A crystal with a mean nearest-neighbour distance of 2.134 Å, within a tolerance of 0.040 Å, is sought among 12 crystals of space group I4/mmm. Calculations are performed one crystal at a time, with PBEsol in VASP.

Known values of the mean atomic mass for all candidates are given in the following table.

<table>
<tr><th>candidate</th><th>mean atomic mass (u)</th></tr>
<tr><td>Li2MgNb2O7</td><td>28.00</td></tr>
<tr><td>CdPb2</td><td>175.60</td></tr>
<tr><td>Cu3Au5</td><td>146.94</td></tr>
<tr><td>CaLa2Cu2O6</td><td>49.18</td></tr>
<tr><td>Zr3Ag</td><td>95.39</td></tr>
<tr><td>Na4I2O</td><td>51.68</td></tr>
<tr><td>Ta2VC3</td><td>74.81</td></tr>
<tr><td>CeGa2Ag2</td><td>99.06</td></tr>
<tr><td>Li2TlSe2</td><td>75.24</td></tr>
<tr><td>TaNb2C3</td><td>67.13</td></tr>
<tr><td>Cs2AgAuCl6</td><td>78.34</td></tr>
<tr><td>K2HgF4</td><td>50.68</td></tr>
</table>

For crystals of space group I4/mmm, earlier results indicate that the mean nearest-neighbour distance is mostly larger where the mean atomic mass is higher. The candidates are chosen on this basis.

The search begins with Cs2AgAuCl6, giving 2.598 Å. Since the value was above the target, Li2MgNb2O7 was tried next, with a lower mean atomic mass of 28.00 u. The result was 2.011 Å. A straight line through the last two results put the target at a mean atomic mass of about 38.55 u. Of the remaining candidates, CaLa2Cu2O6 came nearest (49.18 u) and gave 2.098 Å. The value falls within the tolerance, so the search was stopped at this crystal.